Using WC in GPAW, I search for the pressure at which the density of NiPt (P4/mmm) equals 17.33 g/cm³, within 0.05 g/cm³. For this question, I am limited to 0, 4, 8 and 16 GPa.

I begin at 0 GPa, which gives 16.37 g/cm³. My result is too low at this point. Since pressure raises the density, the next setting should be 8 GPa. It gives 16.86 g/cm³. A linear estimate based on the last two runs gives about 15.7 GPa. Since 16 GPa is the nearest setting available, I run it and find 17.30 g/cm³. The result is close enough to the target, so I end the search after three runs.

I collect every run described above in the following table, in the order in which they were made.

| pressure (GPa) | density (g/cm³) |
|---|---|
| 0 | 16.37 |
| 8 | 16.86 |
| 16 | 17.30 |